# Adjusting the share of S replaced by Se to reach a target lattice parameter a in Cd2TeS (P3m1)

The task is to find the share of S replaced by Se at which Cd2TeS (P3m1) has a lattice parameter a of 4.3910 Å, within 0.0040 Å. For this, calculations are made with Stillinger-Weber in LAMMPS. The choice of settings is limited, since a run can be set up only at 0, 25, 50, 75 and 100 %.

The search is started at 0 %, where 4.3345 Å is obtained. A value that is too low was found at the first setting, which lies at the edge of the available range. All remaining candidates are on one side of it. 50 % is therefore chosen, and the result is 4.3816 Å. The target has not yet been reached, although the last step went the right way. A run further on, at 75 %, gives 4.4026 Å. No available setting gives a result within the tolerance. The target, 4.3910 Å, falls between the results of 50 % and 75 %, which are adjacent settings. Of these, 50 % comes closest, with 4.3816 Å. If a straight line is drawn between the two results, it meets the target at roughly 61 %.